**Ba2TiSnO6 (P4/mmm): adjusting the biaxial strain in the (001) plane to obtain a set minimum direct gap**

Using PBE in Quantum ESPRESSO 7.5, we searched for the biaxial strain in the (001) plane at which the minimum direct gap of Ba2TiSnO6 (P4/mmm) came to 1.469 eV, within 0.020 eV. Calculations could be done only for the settings 0, +1.5, +3 and +4.5 %, and no values between or beyond these were available.

The first run, at 0 %, gave 1.913 eV.

The value from the first run was too high, and that run had been made at one end of the range of settings. This left only settings on one side, and of these +1.5 % was run next, giving 1.767 eV.

A linear estimate from the last two runs put the target at about +4.6 %. The closest setting available was +4.5 %, and the run there gave 1.478 eV.

This met the target of 1.469 eV within the tolerance, so the search was complete.